A crystal with a shear modulus of 15.68 GPa, within a tolerance of 1.00 GPa, is sought among 13 crystals of space group Pm. Calculations are performed one crystal at a time, with SevenNet-l3i5+D3(BJ) in SevenNet. Values of mean nearest-neighbour distance from earlier calculations are given for all candidates in the following table.

| candidate | mean nearest-neighbour distance (Å) |
|---|---|
| Gd3YSc4O12 | 2.1259 |
| ZrHfSeS5 | 2.3767 |
| ScGaInN3 | 2.0289 |
| TiPtSe2S2 | 2.4300 |
| InBi2SbTe4S2 | 2.8696 |
| LaLu2YO6 | 2.2319 |
| WMo3Te2SeS5 | 2.4649 |
| Lu3YO6 | 2.2084 |
| ScTaS6 | 2.2936 |
| Bi4SeS5 | 2.7807 |
| Bi4Se5S | 2.8597 |
| MgZn2CdO4 | 2.0061 |
| Sn4SeS7 | 2.5907 |

Earlier results for crystals of space group Pm show that those with a larger mean nearest-neighbour distance mostly have a lower shear modulus. This is used to guide the choice of candidates.

1. A first calculation for TiPtSe2S2 gave a shear modulus of 21.38 GPa.
2. As the last result is too high, Sn4SeS7, with a larger mean nearest-neighbour distance (2.5907 Å), was calculated next and gave 17.81 GPa.
3. Joining the last two results by a straight line, the target corresponds to a mean nearest-neighbour distance of approximately 2.6866 Å. The calculation for Bi4SeS5, the nearest remaining candidate at 2.7807 Å, gave 18.04 GPa.
4. Against the expected trend, Bi4SeS5 moved the value further from the target. Factors other than the mean nearest-neighbour distance therefore play a part, and the search goes on. Since the value was above the target, Bi4Se5S was tried next, with a larger mean nearest-neighbour distance of 2.8597 Å. The result was 15.10 GPa.

With this result inside the tolerance, the search among the crystals was concluded after four runs.